This section looks for a cohesive energy of 4.231 eV/atom, to within 0.070 eV/atom, among 12 crystals that contain phosphorus. The cohesive energy of each candidate is computed separately with AFQMC in the unnamed code. The crystal structures were relaxed beforehand with r2SCAN. The following table lists the mean atomic mass of each candidate, which is already available.

```
candidate	structure	mean atomic mass (u)
Al3InP4	Amm2	39.96
NaPN2	I-42d	20.49
AgPN2	I-42d	41.71
AlP	P4_2/mnm	28.98
AlP	zinc blende	28.98
BaP	P-6m2	84.15
Al2In2As3P	Amm2	67.42
InPSe2S2	C2	61.31
InP	zinc blende	72.90
B6SbP5	P31m	28.46
BP	wurtzite	20.89
Mg2PN3	Cmc2_1	20.27
```

The choice is guided by earlier results for crystals that contain phosphorus, in which a higher mean atomic mass mostly coincides with a lower cohesive energy.

1. Starting with B6SbP5, the result is 5.027 eV/atom.
2. The result exceeds the target. The next candidate therefore has a higher mean atomic mass: InPSe2S2 (61.31 u), which gives 3.302 eV/atom.
3. Joining the last two results by a straight line gives about 43.62 u as the mean atomic mass for the target. AgPN2, with 41.71 u, is nearest among those left and gives 4.169 eV/atom.

With a result inside the tolerance, this is the crystal sought, found after three runs.